**A search among crystals that contain tungsten for a given Debye temperature**

The task is to find, among 13 crystals that contain tungsten, a crystal with a Debye temperature of 336.76 K, within 8.00 K. Candidates are calculated one at a time with EAM in LAMMPS 22 Jul 2025. Earlier calculations give the following values of volume per atom for the candidates.

```
candidate        volume per atom (Å³)
TaW3Mo2 (Amm2)                  16.11
Ta5W3 (P2/m)                    17.11
PtW2 (fluorite)                 19.14
Ta8W (I4/mmm)                   17.72
TaW2Mo (Ama2)                   16.69
W3Mo5 (Cmm2)                    15.75
TaW6 (Fmmm)                     16.10
NiPt3W (Cm)                     14.62
Ta2PtW (Ama2)                   17.47
W3Mo4 (C2/m)                    15.83
WMo6 (C2/m)                     15.70
FeW3 (Fm-3m)                    14.88
Ta3W (P4/mmm)                   17.35
```

Earlier results for crystals that contain tungsten show that a larger volume per atom mostly comes with a lower Debye temperature. This trend guides the choice of candidates. The search starts with W3Mo4, which gives 414.92 K. This is above the target, so the next candidate has a larger volume per atom: Ta5W3, with a volume per atom of 17.11 Å³. It gives 299.81 K. Linear estimation from the last two results places the target near a volume per atom of 16.70 Å³. The closest remaining candidate is TaW2Mo, at 16.69 Å³, which gives 362.19 K. The search ends without a match. From the results so far and the rule that guided the search, the wanted crystal should have a volume per atom between 16.69 Å³ and 17.11 Å³, but none of the untried candidates lies in that interval. The closest result was that of TaW2Mo, at 362.19 K.